Which pressure brings the mean nearest-neighbour distance of In (I4/mmm) to 3.2581 Å, within 0.0020 Å? PBEsol calculations in the unnamed plane-wave code give the answer. Settings are limited to 0, 0.5, 1 and 2 GPa.

The first run, at 0 GPa, gives 3.2774 Å. Pressure usually brings the atoms closer together. With the current value too high, the next setting is 1 GPa, which yields 3.2577 Å. The run at 1 GPa gives 3.2577 Å, which meets the target of 3.2581 Å.